Task: among 11 crystals that contain cobalt, find one whose density of states at the Fermi level is 1.17 states/eV per atom, within 0.04 states/eV per atom. The density of states at the Fermi level comes from LDA (VWN) calculations in FLEUR, done one at a time. The structures come from an earlier relaxation with PBEsol. The known mean atomic masses of the candidates are listed below.

<table>
<tr><th>candidate</th><th>structure</th><th>mean atomic mass (u)</th></tr>
<tr><td>Gd2MnCoPb2</td><td>P-4m2</td><td>140.5</td></tr>
<tr><td>TiCoCu2</td><td>P4mm</td><td>58.5</td></tr>
<tr><td>CoNi2Si6</td><td>Immm</td><td>38.3</td></tr>
<tr><td>La2MnCoPb2</td><td>P-4m2</td><td>134.3</td></tr>
<tr><td>HfVCoSi2</td><td>I-4m2</td><td>68.9</td></tr>
<tr><td>Ta3Co3SiGe2</td><td>P-6</td><td>99.2</td></tr>
<tr><td>Mn2FeCo</td><td>P4/mmm</td><td>56.2</td></tr>
<tr><td>CoPt2Si6</td><td>Immm</td><td>68.6</td></tr>
<tr><td>Y2MnCoPb2</td><td>P-4m2</td><td>117.7</td></tr>
<tr><td>CoPd2Si6</td><td>Immm</td><td>48.9</td></tr>
<tr><td>Lu2TiCoO6</td><td>Fm-3m</td><td>55.3</td></tr>
</table>

Previous results for crystals that contain cobalt suggest a link: a higher mean atomic mass mostly comes with a higher density of states at the Fermi level. The choice of candidates follows this.

CoNi2Si6 is calculated first. The result is 0.15 states/eV per atom.

Too low. The search moves to a higher mean atomic mass and takes La2MnCoPb2 (134.3 u). Its result is 1.14 states/eV per atom.

That matches the target of 1.17 states/eV per atom, so this is the crystal sought. The search stops here.